### Share of Te replaced by S as a control of the volume per atom in BeTe (zinc blende)

We determine the share of Te replaced by S at which the volume per atom of BeTe (zinc blende) reaches 16.40 Å³, within 0.40 Å³, using rSCAN calculations in GPAW 26.7.0. Calculations are available only at 0, 25, 50, 75 and 100 %.

A first run at 50 % returns 18.29 Å³. With the value too high and only one point available, the direction is unclear. A second run at 75 % gives 16.33 Å³. With this, the search for 16.40 Å³ is complete after two runs. Exactly 16.40 Å³ would follow at about 74.1 %, by interpolation between the runs.